The task is to find the pressure at which ZnBeGe2N4 (I-4) has a volume per atom of 10.386 Å³. A result within 0.020 Å³ counts. We use PET-OMat-S in UPET. Keep in mind that we cannot pick any setting we like. Runs exist for 0, 1.5, 3 and 4.5 GPa and nothing else.

We begin with a run at 0 GPa. It returns 10.525 Å³. Physics tells us that pressure lowers the volume per atom. The value is too high, so we step to 3 GPa. The result is 10.350 Å³.

The target lies between the results at 0 GPa and 3 GPa. So we try 1.5 GPa, which lies between them. It gives 10.436 Å³. No setting reaches the target. The target of 10.386 Å³ lies between the results for 1.5 GPa and 3 GPa, which are neighbours, but neither is within the tolerance. The closest is 3 GPa, with 10.350 Å³. A straight line between the two results reaches the target at about 2.4 GPa.

The runs above are summarised below. Read the table from top to bottom to follow the order of work.

```
pressure (GPa),volume per atom (Å³)
0,10.525
3,10.350
1.5,10.436
```